**Search for the isotropic strain that gives GaN (wurtzite) a target pressure**

The question is at which isotropic strain the pressure of GaN (wurtzite) reaches 12.0 GPa, within 2.0 GPa. Calculations with r2SCAN in the unnamed plane-wave code answer it. Only the settings -1.95, -0.87, -0.69, +0.86, +1.3, +1.47, +2.32, +3.14, +3.74, +4.11 and +5.67 % are available for runs.

A first run at +1.3 % gives -7.0 GPa. The current value is too low. It is known that compressing the lattice raises the pressure. The next setting is chosen on that basis. The run uses -0.87 %. It gives 5.5 GPa. A linear estimate from the last two runs gives about -2.00 %. The closest setting available is -1.95 %. The run there gives 13.2 GPa. The target of 12.0 GPa is met within the tolerance. The search stops here.

Every run described above appears in the next table. The order matches the order of the calculations.

```
strain (%)  pressure (GPa)
1.3                   -7.0
-0.87                  5.5
-1.95                 13.2
```